The aim here is to find the pressure at which the density of LiNbO2 (P6_3/mmc) comes to 5.81 g/cm³, within 0.01 g/cm³. Each step is an r2SCAN calculation run in VASP. Calculations are available only at 0, 1.5, 3 and 4.5 GPa, so the answer has to be one of these settings.

Starting at 0 GPa, we find 5.76 g/cm³.

With the value too low, the relevant fact is that pressure raises the density. Accordingly the next run uses 3 GPa, giving 5.86 g/cm³.

The linear estimate from the last two runs is about 1.5 GPa. The nearest setting we can use is 1.5 GPa, giving 5.81 g/cm³.

This lies within the tolerance, so 5.81 g/cm³ counts as reached after three runs in total.